I looked for a crystal among 12 films with (110) faces whose ionisation energy is 5.1 eV to within 0.1 eV, computing one at a time with HSE06 in VASP. All structures had been relaxed with PBE before these runs.

Previous calculations provide the band gap for each candidate, listed below.

```json
[
  {"candidate": "BP(110)", "crystal structure": "zinc blende", "film": "6.4 Å", "band gap (eV)": 1.448},
  {"candidate": "RbNaTiF6(110)", "crystal structure": "F-43m", "film": "9.0 Å", "band gap (eV)": 6.325},
  {"candidate": "Ge2N2O(110)", "crystal structure": "Imm2", "film": "11.8 Å", "band gap (eV)": 2.978},
  {"candidate": "GaSb(110)", "crystal structure": "zinc blende", "film": "8.8 Å", "band gap (eV)": 1.151},
  {"candidate": "PbSe(110)", "crystal structure": "rock salt", "film": "17.6 Å", "band gap (eV)": 1.354},
  {"candidate": "MgZn2O3(110)", "crystal structure": "Cmc2_1", "film": "9.7 Å", "band gap (eV)": 3.471},
  {"candidate": "HgSe(110)", "crystal structure": "zinc blende", "film": "15.5 Å", "band gap (eV)": 0.678},
  {"candidate": "AlN(110)", "crystal structure": "zinc blende", "film": "4.7 Å", "band gap (eV)": 2.761},
  {"candidate": "MgO(110)", "crystal structure": "–", "film": "10 Å, Mg at the surface", "band gap (eV)": 3.430},
  {"candidate": "ScAuSn(110)", "crystal structure": "half-Heusler", "film": "4.6 Å", "band gap (eV)": 0.758},
  {"candidate": "HfSiTe4(110)", "crystal structure": "Cmc2_1", "film": "3.8 Å", "band gap (eV)": 2.155},
  {"candidate": "K6BrCl5(110)", "crystal structure": "P2/m", "film": "11.8 Å", "band gap (eV)": 4.498}
]
```

For films with (110) faces, previous calculations show band gap and ionisation energy mostly rising together: a larger band gap, a higher ionisation energy. The choice follows from that. I started with MgO(110). Its ionisation energy comes out as 5.7 eV. Too high. A smaller band gap should help, so AlN(110) (2.761 eV) comes next and yields 6.0 eV. That went against the rule of thumb: AlN(110) is further from the target, so more than the band gap matters. Since the value is too high, the next candidate is BP(110), whose band gap is smaller (1.448 eV). Result: 6.3 eV. BP(110) breaks the rule of thumb and moves away from the target. The band gap isn't everything. Since the value is too high, the next candidate is ScAuSn(110), whose band gap is smaller (0.758 eV). Result: 4.2 eV. By a linear estimate the target needs a band gap of about 1.054 eV. I ran GaSb(110) (1.151 eV), the nearest remaining, and got 4.9 eV. Linear estimate: the target sits at a band gap near 1.263 eV. Of the remaining candidates, PbSe(110) (1.354 eV) is closest, giving 5.1 eV. This crystal fits, so the search stops.